The question is which biaxial strain in the plane normal to [111] brings the volume per atom of Au (fcc) to 17.91 Å³, within 0.01 Å³. Calculations with PBE in the unnamed plane-wave code answer it. Runs are possible only at -0.66, 0, +0.31 and +0.55 %.

The search starts at 0 %. The result is 17.97 Å³. The value so far is too high. It is known that stretching a crystal usually gives it more volume. This points to -0.66 %. The run there gave 17.91 Å³. The value falls inside the tolerance. The search took two runs in all.